Target density: a search across crystals that contain tantalum

To find which of 10 crystals that contain tantalum has a density of 15.9 g/cm³ within 0.3 g/cm³, I calculated the candidates one by one with PBE in VASP 6.6.1. Each candidate's mean atomic mass is known in advance, as shown in the table below.

```
candidate            mean atomic mass (u)
TaHg (P-3m1)                       190.77
TaH4 (P4_2/mnm)                     37.00
TaRu2 (cubic Laves)                127.70
TaSb (WC type)                     151.35
HfTa3 (Cu3Au type)                 180.33
TaBr (rock salt)                   130.43
TaNb2O5 (C2/m)                      55.84
TaSi2 (I4_1/amd)                    79.04
TaAg2Br6 (Fm-3m)                    97.35
Ta2Si (P-62m)                      129.99
```

In earlier results for crystals that contain tantalum, the ones whose mean atomic mass is higher mostly have a density that is higher. This trend, which I apply only within crystals that contain tantalum, guided the choice. Starting with TaBr, I obtain 10.8 g/cm³. To raise the result, I turned to TaHg, which has a higher mean atomic mass of 190.77 u. Its result is 15.7 g/cm³. The search therefore ends here, with this crystal as the one sought.